The question here is which biaxial strain in the (010) plane gives ZrHfTi2N4 (Pmmm) a density of 7.927 g/cm³, to within 0.010 g/cm³. Calculations with PBE, run in VASP 6.6.1, are used to answer it. Calculations are available only at the following settings: -0.8, 0, +0.8 and +1.6 %.

The first run, at 0 %, gives 8.029 g/cm³. So far the result is too high. It is known that stretching a crystal usually lowers its density. The search therefore continues with +0.8 %, and the calculation returns 7.933 g/cm³. That is within the tolerance, and no further run is needed.